### Search over biaxial strain in the (0001) plane for a set density in ZnCdSeS (P3m1)

For ZnCdSeS (P3m1), the question is which biaxial strain in the (0001) plane gives a density of 4.99 g/cm³, to within 0.02 g/cm³. It is answered with PBE calculations in VASP. Calculations are restricted to -2.4, -1.2, 0, +1.2 and +2.4 %, with no values in between.

Starting at 0 % gives 4.83 g/cm³. Because stretching a crystal usually lowers its density, a value that is too low points towards -1.2 %. That setting yields 4.90 g/cm³. The straight line through the two most recent runs meets the target at about -2.7 %. At -2.4 %, the nearest setting, the result is 4.98 g/cm³. The result is close enough to the target, and no further runs are needed.